The target is a band gap of 1.29 eV, within 0.20 eV, among 12 crystals that contain aluminium. We evaluate the candidates singly with LDA in the unnamed code. The known mean atomic mass of all candidates appears in the table below.

| candidate | structure | mean atomic mass (u) |
|---|---|---|
| TiAl | WC type | 37.4 |
| IrAl | CsCl type | 109.6 |
| ScAlMgO4 | R3m | 22.9 |
| Al2O3 | C2/m | 20.4 |
| AlCu3 | Fm-3m | 54.4 |
| SrLaAlO4 | I4mm | 45.4 |
| SrLiAl3N4 | P-1 | 25.7 |
| GaAlN2 | P-4m2 | 31.2 |
| Sc2Al | P6_3/mmc | 39.0 |
| Al2Ru | Fddd | 51.7 |
| Al4C3 | R-3m | 20.6 |
| ScAl3N4 | Cm | 22.7 |

Among crystals that contain aluminium, a higher mean atomic mass mostly goes with a smaller band gap, according to earlier results. The search uses this to pick the next candidate.

For AlCu3, the first candidate, we obtain a band gap of 0.00 eV. The value falls short, so we move to TiAl, with a lower mean atomic mass of 37.4 u. It returns 0.00 eV. Since the value lies below the target, we choose a lower mean atomic mass and calculate Al4C3 (20.6 u), which gives 1.31 eV. It is the crystal the search is after, so no further candidate is checked.